Using PBE+D3(BJ) in VASP, we looked for the pressure at which the lattice parameter c of GaIn2SeS3 (P3m1) equals 12.4160 Å to within 0.0200 Å. The settings open to us are 0, 1.5, 3, 4.5 and 6 GPa, and no runs are possible in between.

A first run at 6 GPa comes out at 12.3562 Å.

Our current value is too low. Physics points the way here: pressure usually shortens the lattice parameters. Following that, we moved to 4.5 GPa and obtained 12.4058 Å.

This meets the tolerance, and the search is finished.